## On the strain along [001] under uniaxial stress required for a given volume per atom in Co3Rh3W2 (Amm2)

Using VASP and PBEsol, a series of runs was performed on Co3Rh3W2 (Amm2) to locate the strain along [001] under uniaxial stress at which its volume per atom equals 12.715 Å³ within 0.009 Å³. Results can be obtained at 0, +1, +2 and +3 %, but not at intermediate or further settings.

At 0 %, the initial calculation yields 12.656 Å³.

The result up to this point is too low. Given that stretching a crystal usually gives it more volume, the setting +2 % is taken next, and it gives 12.773 Å³.

A straight line through the last two runs reaches the target at about +1.0 %. The nearest available setting, +1 %, gives 12.714 Å³.

This agrees with the target of 12.715 Å³ within the tolerance, and the search ends after three runs.